I searched for the biaxial strain in the (001) plane that gives BaPd2Sb2 (P4/mmm) a density of states near the Fermi level of 0.376 states/eV per atom, accepting a deviation of 0.006 states/eV per atom. All runs used LDA with GPAW. The geometries used here come from an earlier relaxation with PBEsol. It should be said that the calculations are restricted to -2, -1, 0, +1 and +2 %.

At 0 %, the calculation gives 0.402 states/eV per atom. That is too high, and a single run does not show which way to go, so the next run was at -1 %. It gave 0.450 states/eV per atom. Linearly, the target would be reached at about +0.5 %. The nearest setting available is +1 %, and it yields 0.374 states/eV per atom. The result is within the tolerance, which ends the search after three runs.